Biaxial strain in the (0001) plane required for a given mean nearest-neighbour distance of Zn3CdHgS5 (R3m)

The aim is to find the biaxial strain in the (0001) plane at which the mean nearest-neighbour distance of Zn3CdHgS5 (R3m) reaches 2.376 Å, within 0.001 Å. This is determined with Stillinger-Weber calculations in LAMMPS. Runs are available at -1.6, -0.8, 0, +0.8 and +1.6 % and at no intermediate or further settings.

Starting at +1.6 %, the calculated value is 2.392 Å. Because stretching a crystal usually moves its atoms apart, a value that is too high indicates which side to search. The next setting was 0 %, and the result was 2.383 Å.

The straight line through the two most recent results crosses the target at about −1.24 %. At −1.6 %, the nearest setting available, the result is 2.377 Å. This is sufficiently close to the target of 2.376 Å, so the search ends after three runs.